We search for the biaxial strain in the (100) plane that brings the band gap of Zr2N2O (I4/mmm) to 3.01 eV within 0.01 eV, using evGW0@r2SCAN in VASP. Before these runs, PBEsol relaxes each crystal structure. The available runs cover 0, +1, +2 and +3 % and no settings in between.

At 0 %, the first run yields 2.94 eV. Because the first run sits at an end of the range and falls short, the search continues on the one remaining side. Setting +2 % follows and yields 3.12 eV. A straight line through the last two runs reaches the target at about +0.8 %. The nearest available setting is +1 %, which gives 3.02 eV. That result meets the tolerance, and the search ends after three runs.